Using LDA in GPAW, we calculate the band gap of 9 crystals of three elements one by one until we find a value within 0.030 eV of 0.719 eV. Keep in mind that the geometries come from an earlier relaxation with r2SCAN.

The candidates and their known mean atomic mass are listed below.

| candidate | mean atomic mass (u) |
|---|---|
| TiAlAg2 (P4/mmm) | 73 |
| AlBN2 (P-4m2) | 16 |
| Tl2MoCl6 (Fm-3m) | 80 |
| Ga2AsN (P-4m2) | 57 |
| In2HgTe4 (I-4) | 134 |
| Ti3NbO8 (Pmm2) | 30 |
| Si3Sn4C (P3m1) | 71 |
| Al2BP3 (I-4m2) | 26 |
| Ag2SeO4 (Fddd) | 51 |

We rely on a trend seen earlier for crystals of three elements: where the mean atomic mass is higher, the band gap is mostly smaller. This helps decide which candidate comes next.

The first candidate is Si3Sn4C, and its band gap comes out at 0.000 eV.

That is below the target, so the next candidate should have a lower mean atomic mass: Ti3NbO8, whose mean atomic mass is 30 u. It gives 0.000 eV.

The result falls short, so we pick AlBN2, with a lower mean atomic mass of 16 u. Its result is 2.562 eV.

The last two results, joined by a straight line, indicate a mean atomic mass of about 26 u. The next candidate is therefore Al2BP3, whose mean atomic mass of 26 u is closest, and the calculation gives 0.784 eV.

The search ends without a result. Its guiding rule points to a mean atomic mass in the range 26 u to 30 u, but the list of untried candidates contains nothing in that range. For reference, the closest value obtained was 0.784 eV, for Al2BP3.